**WS2 (R3m): locating the pressure that yields a chosen density**

Using optB88-vdW in CP2K 2026.2, runs on WS2 (R3m) are made at several values of pressure until the density comes to 7.71 g/cm³, within 0.01 g/cm³. It should be recorded that runs were possible at 0, 0.5, 1 and 1.5 GPa and at no other settings.

The first run, at 0 GPa, gave 7.47 g/cm³. Given that pressure raises the density, a value that is too low indicates on which side the next setting should lie. Accordingly, 1 GPa was chosen and gave 7.64 g/cm³. A straight line through the last two runs reaches the target at about 1.41 GPa. The nearest available setting, 1.5 GPa, gave 7.71 g/cm³. The target is thus met within the tolerance, and the search concludes.